A target film height for Pt3Te2 (single layer) and the biaxial strain in its plane that yields it

Which biaxial strain in its plane gives Pt3Te2 (single layer) a film height of 5.26 Å? A result within 0.01 Å counts as a hit. Runs are made with PBE in GPAW. The calculations can be done only at -2, -1, 0, +1 and +2 %.

At 0 %, the first run gives 5.18 Å. The value falls short of the target. A second run is needed to see the trend. At -2 % we get 5.26 Å. The tolerance is met. The search took two runs in total.